In this exercise we ask at which biaxial strain in the (110) plane the Fermi velocity of Ni2AgSn (Heusler) reaches 6.11 ×10⁵ m/s, within 0.02 ×10⁵ m/s. We answer the question with PBEsol calculations in VASP. For this task, the runs have been set up at 0, +1.2, +2.4 and +3.6 % and at no other settings.

The first calculation, at 0 %, yields 6.37 ×10⁵ m/s. Since the first run already sat at an end of the range and came out too high, the search can only move the other way. +2.4 % gives 6.12 ×10⁵ m/s. This meets the target of 6.11 ×10⁵ m/s within the tolerance, and the search is complete.